The question was which biaxial strain in the (100) plane gave AlGaIn2S6 (P1) a density of 3.484 g/cm³, within 0.010 g/cm³. It was answered with calculations using PBEsol in GPAW 26.7.0. The workflow allowed runs at -1.5, 0, +1.5 and +3 % and at no other settings.

The first run, at -1.5 %, gave 3.693 g/cm³. At this point the result was too high. It is known that stretching a crystal usually lowers its density. The search therefore moved to 0 %, which gave 3.625 g/cm³. From the last two runs, a linear estimate placed the target near +3.1 %. The nearest available setting, +3 %, gave 3.488 g/cm³. This value was accepted as within the tolerance, which ended the search.